Finding the biaxial strain in the (0001) plane for a target mean nearest-neighbour distance in AlGa6As4P3 (R3m)

At which biaxial strain in the (0001) plane does the mean nearest-neighbour distance of AlGa6As4P3 (R3m) come to 2.398 Å, within 0.002 Å? This is answered with calculations in VASP 6.6.1, using PBEsol. The only settings that can be computed are -1, 0, +1 and +2 %.

A first calculation at 0 % yields 2.395 Å.

The current value is too low. From physics, stretching a crystal usually moves its atoms apart. The search therefore moves to +2 %. This run gives 2.411 Å.

Since the target lies between the results at 0 % and +2 %, the search moves to +1 %. This gives 2.404 Å.

The settings 0 % and +1 % are neighbours. The target of 2.398 Å lies between their results. Neither result is within the tolerance. The closer one comes from 0 %, with 2.395 Å. A straight line between the two results reaches the target at about +0.3 %.